The task is to find the thickness of a film with (0001) faces that gives Ga2Se3 (P6_122) an electron affinity of 4.47 eV, to within 0.04 eV. The electron affinity is calculated with HSE06@PBE in GPAW. The crystal structures had been relaxed beforehand with a different method, PBEsol. Calculations can be run only at the settings 6.4, 9.6, 12.8 and 16 Å.

The first run, at 6.4 Å, gives 3.61 eV. With the first run at the edge of the range and its value too low, one side of the range is closed. The next run is at 9.6 Å. Its value is 4.23 eV.

The target is still ahead. The next setting, 16 Å, gives 4.47 eV. This meets the target of 4.47 eV within the tolerance. The search stops after three runs.